Biaxial strain in the (110) plane as a control parameter for the mean nearest-neighbour distance of MgO (rock salt)

Calculations with PBE in SIESTA are used to locate the biaxial strain in the (110) plane at which MgO (rock salt) has a mean nearest-neighbour distance of 2.151 Å, within 0.001 Å. Calculations are available only at -0.8, 0, +0.8 and +1.6 %.

The initial run is made at 0 % and gives 2.140 Å.

So far the value is too low. It is known that stretching a crystal usually moves its atoms apart. The next run accordingly used +1.6 % and obtained 2.151 Å. This satisfies the tolerance around the target 2.151 Å, and the search concludes after two runs.